### Finding the biaxial strain in the (001) plane at which Ba2ZrTiO6 (P4/mmm) has the wanted volume per atom

At which biaxial strain in the (001) plane does Ba2ZrTiO6 (P4/mmm) reach a volume per atom of 14.183 Å³, within 0.030 Å³? We settle this with MACE-MPA-0+D3(BJ) calculations done in MACE. We can run the calculation at -1, 0, +1 and +2 %, but not at settings between these values.

A first run at 0 % yields 13.984 Å³. Our current value was too low. Physics helps here: stretching a crystal usually gives it more volume. That fixes the side of the next setting, +1 %, and the run there gave 14.174 Å³. This result is inside the tolerance, so the search is complete.